This section follows a search for the strain along [001] under uniaxial stress that brings the Fermi velocity of TiPd (Pmma) to 3.16 ×10⁵ m/s, with a tolerance of 0.01 ×10⁵ m/s, based on r2SCAN+SOC runs in the unnamed plane-wave code. Before these calculations, all structures were relaxed with r2SCAN. Runs are available at -1, -0.5, 0, +0.5 and +1 % and at no other settings, which means the setting in question can only be one of these.

The search begins at 0 %, where the result is 3.20 ×10⁵ m/s.

Being too high, this value calls for a second run to settle the direction, made at -0.5 % and giving 3.18 ×10⁵ m/s.

From a straight line through the last two runs, the target should be reached at about -1.00 %. The next run is therefore made at -1 %, the nearest setting available, and gives 3.16 ×10⁵ m/s.

That is close enough to 3.16 ×10⁵ m/s to fall within the tolerance, and no further runs were needed.